## Adjusting biaxial strain in the (0001) plane in Tl2SnAs2S6 (P-3) until the strain normal to the plane matches the target

Target for Tl2SnAs2S6 (P-3): a strain normal to the plane of -1.10 %, within 0.20 %. I change the biaxial strain in the (0001) plane and calculate each setting with PBE in VASP 6.6.1. For this, I am restricted to runs at -2.4, -1.2, +1.2 and +2.4 %.

First setting tried: -2.4 %. Result: 2.72 %.

The current value is too high, and a crystal that is stretched in a plane usually gets thinner across it. That points me to -1.2 %, which came out at 1.19 %.

The linear estimate from the last two runs is about +0.6 %. I used +1.2 %, the closest setting, and got -1.03 %.

That matches -1.10 % within tolerance. Done.